**Crystals of space group Immm: a search by minimum direct gap**

Among 13 crystals of space group Immm, which one has a minimum direct gap of 1.33 eV, within 0.10 eV? Calculations with r2SCAN in GPAW 26.7.0 check one candidate at a time. Earlier calculations provide the formation energy. The table shows it for each candidate.

```json
[
  {"candidate": "ZrHf3O8", "formation energy (eV/atom)": -3.74},
  {"candidate": "GaSnCl5", "formation energy (eV/atom)": -1.09},
  {"candidate": "Y2TaNbO8", "formation energy (eV/atom)": -3.37},
  {"candidate": "GaSnBr5", "formation energy (eV/atom)": -0.83},
  {"candidate": "Hf3SiO8", "formation energy (eV/atom)": -3.41},
  {"candidate": "MgZn3Cl8", "formation energy (eV/atom)": -1.50},
  {"candidate": "ZrHf2O6", "formation energy (eV/atom)": -3.72},
  {"candidate": "Y2Sc2InN5", "formation energy (eV/atom)": -1.60},
  {"candidate": "HfTiSi2O8", "formation energy (eV/atom)": -3.03},
  {"candidate": "Pb3Se2S", "formation energy (eV/atom)": -0.67},
  {"candidate": "HgPb2S3", "formation energy (eV/atom)": -0.48},
  {"candidate": "HfSi2GeO8", "formation energy (eV/atom)": -2.64},
  {"candidate": "ZrGe2O6", "formation energy (eV/atom)": -1.87}
]
```

For crystals of space group Immm, those with a higher formation energy mostly have a smaller minimum direct gap. This guides the choice.

The first candidate is ZrHf2O6. Its minimum direct gap comes out as 4.10 eV.

The value is too high. A higher formation energy should help, so we try GaSnCl5 (−1.09 eV/atom). It gives 2.48 eV.

This is too high, so we need a higher formation energy. HgPb2S3 has −0.48 eV/atom. Its result is 1.29 eV.

This is the crystal we were looking for.